For Al2TeSe (single layer), the share of Al replaced by Ga is varied until the mean nearest-neighbour distance equals 2.5347 Å within 0.0020 Å. All runs use PBEsol+D3(BJ) in GPAW 26.7.0. No settings other than 0, 33.3, 50, 83.3 and 100 % are available for runs.

The search begins at 83.3 %, which gives 2.4955 Å. The result falls short of the target. To learn the direction, a second run is made at 50 %. It gives 2.5033 Å. The last change moved toward the target without reaching it. At 33.3 %, further along, 2.5100 Å is obtained. Not far enough yet. Continuing in the same direction, the run at 0 % gives 2.5351 Å. This is within the tolerance of the target, and the search ends. Interpolation between runs puts exactly 2.5347 Å at about 0.5 %.

For reference, the runs are tabulated below in the order in which they were made.

```
share replaced (%)  mean nearest-neighbour distance (Å)
83.3                                             2.4955
50                                               2.5033
33.3                                             2.5100
0                                                2.5351
```